**Crystals of space group Pm-3m: search by mean nearest-neighbour distance**

Among 14 crystals of space group Pm-3m, we look for a mean nearest-neighbour distance of 2.3537 Å, within 0.0400 Å. One candidate at a time, SCAN calculations in GPAW give the mean nearest-neighbour distance.

The known mean atomic mass of every candidate appears in the following table.

| candidate | mean atomic mass (u) |
|---|---|
| Rb3AuO | 93.9 |
| Bi | 209.0 |
| As | 74.9 |
| Y3TlC | 96.6 |
| K3SF | 33.7 |
| In | 114.8 |
| YRh3B | 81.7 |
| ZnNi3C | 50.7 |
| YAg3B | 84.7 |
| K3SeF | 43.1 |
| K3TeF | 52.8 |
| Mg3ZnO4 | 25.3 |
| Na3AuO | 56.4 |
| YC6 | 23.0 |

Among crystals of space group Pm-3m, a higher mean atomic mass mostly goes with a larger mean nearest-neighbour distance, according to earlier results. This guides which candidate we try. We begin with K3SF and obtain a mean nearest-neighbour distance of 2.7014 Å. Too high, so we pick YC6, with a lower mean atomic mass of 23.0 u, and get 1.5320 Å. The result is too low. Next comes Mg3ZnO4, whose mean atomic mass is higher at 25.3 u, and it yields 2.1101 Å. We close the search with three runs done and no hit. The wanted crystal should have a mean atomic mass between 25.3 u and 33.7 u, according to the results and the search rule, but the list of untried candidates holds none in that range. The closest value belongs to Mg3ZnO4, at 2.1101 Å.